We have 13 crystals of space group Cm and want one with a shear modulus of 25 GPa, allowing 1 GPa. Calculations with Stillinger-Weber in LAMMPS are made for one candidate at a time.

Earlier calculations give the following values of volume per atom for the candidates.

| candidate | volume per atom (Å³) |
|---|---|
| CdHg2Te3 | 33.8 |
| ZnCd4Se5 | 26.6 |
| Cd3Hg3Te5Se | 32.9 |
| ZnCd2HgTe4 | 32.4 |
| ZnHg3Se4 | 26.7 |
| Zn5SeS4 | 20.5 |
| Cd4HgTe2Se3 | 30.1 |
| Zn4TeSe2S | 23.6 |
| Cd2HgSeS2 | 25.9 |
| Zn4TeSe3 | 24.3 |
| Zn3CdHg2Te6 | 31.0 |
| Zn5Te4Se | 27.2 |
| Cd2Hg3Te4Se | 32.6 |

We let earlier results for crystals of space group Cm guide the choice. In those, a larger volume per atom mostly came with a lower shear modulus. The first candidate is ZnCd4Se5, and its shear modulus comes out as 31 GPa. The value lies above the target. Moving to a larger volume per atom, we calculate Cd4HgTe2Se3, whose volume per atom is 30.1 Å³, and get 23 GPa. Since we are below the target, we choose a crystal with a smaller volume per atom. Zn5Te4Se, at 27.2 Å³, gives 25 GPa. This crystal meets the requirement, which completes the search.